We want the biaxial strain in its plane at which CdI2 (single layer) has a mean nearest-neighbour distance of 3.0530 Å, with a tolerance of 0.0020 Å. Each run is a PBE calculation in VASP. Runs can be done at 0, +1, +2 and +4 %, and at no other setting.

Starting at 0 %, the calculation gives 3.0362 Å. The next run uses +2 % and gives 3.0570 Å. This choice follows from two facts: the value so far is too low, and stretching a crystal usually moves its atoms apart. Between 0 % and +2 % the result passes the target. The run at +1 %, inside this range, gives 3.0465 Å. Here the search stops without success. The closest result is 3.0570 Å, from +2 %. It is one of two neighbouring settings, +1 % and +2 %, whose results lie on either side of the target of 3.0530 Å. Neither is within the tolerance. A straight line between these two results meets the target at about +1.6 %.

For reference, the runs described so far are given below in the order of calculation.

| strain (%) | mean nearest-neighbour distance (Å) |
|---|---|
| 0 | 3.0362 |
| 2 | 3.0570 |
| 1 | 3.0465 |